The question here concerns MgGeAs2 (I-42d): what pressure brings its maximum zone-centre phonon frequency without LO shift to 322 cm⁻¹, give or take 1 cm⁻¹? Calculations with r2SCAN, carried out in the unnamed plane-wave code, provide the answer. A run is possible at each of 0, 1.5, 3 and 4.5 GPa, and these are the only settings we can use.

At 0 GPa, the initial run gives a value of 293 cm⁻¹. An extreme setting was used for the first run, and the value it produced is too low. This leaves settings on one side only, and the natural next step is 1.5 GPa. That run gives 304 cm⁻¹. If the last two results are joined by a straight line, the target falls at about 4.0 GPa. The closest setting on offer is 4.5 GPa, which gives 322 cm⁻¹. That is within the tolerance around the target of 322 cm⁻¹, which brings the search to an end.

The runs described above are gathered in the table that follows, arranged in the order in which they were performed.

```
pressure (GPa),"max. phonon at Γ, no LO shift (cm⁻¹)"
0,293
1.5,304
4.5,322
```